### Looking for a target volume per atom among crystals that contain aluminium

So we have 16 crystals that contain aluminium to pick from. Target volume per atom: 26.5 Å³, tolerance 0.7 Å³. Calculations are PET-OMAD-S in UPET 0.3.1, one crystal at a time. For each candidate we already know the mean atomic mass. Here it is:

\begin{tabular}{lrr}
\hline
candidate & structure & mean atomic mass (u) \\
\hline
BaHfAl2O6 & P4/mmm & 46.58 \\
GaAlN2 & P3m1 & 31.18 \\
Al3Ga6In2SbP12 & C2 & 50.93 \\
AlGaAu2S4 & I-4 & 77.36 \\
Lu2ScAlO6 & R-3 & 51.79 \\
LaSc6AlN8 & C2/m & 34.23 \\
Al2CdTe2Se2 & C2 & 82.79 \\
Zr2AlRh4Bi & R-3m & 103.76 \\
ScAlAs2 & R-3m & 55.45 \\
CaAl2GaAs & P3m1 & 47.74 \\
AlIn2BiP2 & P3m1 & 87.92 \\
Al3GaSb3As & Cm & 73.86 \\
MgAlIn3CdS8 & R3m & 54.62 \\
LiAlC & half-Heusler & 15.31 \\
Al2In & I4/mmm & 56.26 \\
AlGa3AsP3 & R3m & 50.50 \\
\hline
\end{tabular}

Here is a useful trend. Among crystals that contain aluminium, when the mean atomic mass is higher, the volume per atom is mostly larger too. Earlier results show this. We follow it.

1. For AlGaAu2S4, the volume per atom is 20.7 Å³. That's our starting point.
2. Below target. Next is AlIn2BiP2, whose mean atomic mass is higher, at 87.92 u. We get 26.9 Å³.

That is close enough to 26.5 Å³. We are done after two runs.